We ask at which shear strain between [001] and [110] the band gap of C (diamond) reaches 3.990 eV within 0.007 eV, and answer this with PBEsol calculations in Elk. A relaxation with r2SCAN provides the crystal structures used here. We compute this quantity only at 0, +1.12, +2.25 and +3.38 %.

Starting at 0 %, we obtain a value of 4.023 eV. Because the first run sits at an extreme setting and its value exceeds the target, every remaining candidate lies on one side. The next run uses +1.12 % and yields 4.004 eV.

Drawing a straight line through the two latest results places the target at about +1.9 %. At the nearest setting, +2.25 %, we find 3.970 eV. No setting meets the tolerance. The target of 3.990 eV lies between the results for the neighbouring settings +1.12 % and +2.25 %, but neither falls close enough. The closest is +1.12 %, with 4.004 eV, and a straight line between the two results reaches the target at about +1.6 %.